Screening crystals that contain iridium by density of states near the Fermi level

Among 11 crystals that contain iridium, we looked for one with a density of states near the Fermi level of 1.0 states/eV per atom, allowing 0.1 states/eV per atom, and evaluated the candidates one by one with PBE in VASP 6.6.1. Earlier calculations give the mean nearest-neighbour distance of each candidate, listed below.

```
candidate	mean nearest-neighbour distance (Å)
PdIrGe2 (Pmc2_1)	2.49
GaIr3 (P6_3/mmc)	2.71
Co3Ir (Cmmm)	2.56
Co2NiIr (P3m1)	2.50
Ni2Ir4Ge3 (Amm2)	2.51
Ir2B3 (C2/m)	2.02
Ir4SiGe (P-6m2)	2.54
Cu5Ir (R-3m)	2.43
Pd4Ir2SiGe2 (Pm)	2.44
IrRu2 (Immm)	2.70
FeIrBi2O6 (P4mm)	2.06
```

For crystals that contain iridium, earlier results show a higher density of states near the Fermi level mostly where the mean nearest-neighbour distance is larger, so this trend guides the search.

Starting with Ir2B3, we obtain 0.3 states/eV per atom. As this falls short of the target, we moved to Cu5Ir, a crystal with a larger mean nearest-neighbour distance (2.43 Å), which gives 0.6 states/eV per atom. The result is under the target, so the next choice was IrRu2, with its larger mean nearest-neighbour distance of 2.70 Å. It gives 1.0 states/eV per atom. The result falls within the tolerance, so this is the crystal the search was looking for.